# Setting the biaxial strain in the (0001) plane to get the target volume per atom for MgZn6O7 (R3m)

I wanted to find the biaxial strain in the (0001) plane at which MgZn6O7 (R3m) has a volume per atom of 12.39 Å³ (tolerance 0.02 Å³), so I ran SevenNet with SevenNet-0+D3(BJ) at several settings. Of all the settings, only 0, +1, +2 and +3 % are open to me for runs.

Starting at 0 %, I got a value of 12.12 Å³. The value so far was too low. Since stretching a crystal usually gives it more volume, I knew which side to go to, and the next run at +2 % gave 12.40 Å³. Close enough to the target, so I stopped here.